# Finding a crystal with a target minimum direct gap among crystals that contain lanthanum

The task is to find a minimum direct gap of 4.186 eV, within 0.100 eV, among 8 crystals that contain lanthanum. Candidates are calculated one at a time using HSE06+D3(BJ) in VASP. Structures used here come from earlier relaxations with PBEsol.

The mean atomic masses of the candidates, known in advance, are:

| candidate | structure | mean atomic mass (u) |
|---|---|---|
| LaCuSO | P4/nmm | 62.63 |
| LaAgSO | P3m1 | 73.71 |
| K2LaCuCl6 | Fm-3m | 49.34 |
| LaAlO3 | R-3c | 42.78 |
| LaAgTeO | P3m1 | 97.59 |
| LaAgSeO | P3m1 | 85.44 |
| LaCO | C2/m | 55.64 |
| LaCuTeO | P4/nmm | 86.51 |

Among crystals that contain lanthanum, a higher mean atomic mass has mostly gone with a smaller minimum direct gap in earlier results, and the search uses this as a guide.

We begin with LaAgSO, which gives 1.103 eV. Since the value is below the target, we turn to LaAlO3, with a lower mean atomic mass of 42.78 u. It returns 5.586 eV. A straight line through the last two results puts the target at a mean atomic mass of about 52.44 u. Of the remaining candidates, K2LaCuCl6 comes nearest (49.34 u), and it gives 4.238 eV. With this, the crystal that was looked for is found.